The question here is which biaxial strain in the (001) plane brings the density of RuWO4 (Cmmm) to 8.95 g/cm³ within 0.02 g/cm³. It is answered with PET-MAD-S 1.6 calculations in UPET. The choice is limited to -2.4, -1.2, 0, +1.2 and +2.4 %, because runs were possible only at these settings.

A first run at +2.4 % results in 8.67 g/cm³. Up to this point the value was too low. It is known that stretching a crystal usually lowers its density, so the search moved to +1.2 % and obtained 8.78 g/cm³. The last two runs give a linear estimate of about -0.7 %. The nearest setting to this is -1.2 %, where the result is 8.94 g/cm³. The difference from the target is within the tolerance, and the search was complete after three runs.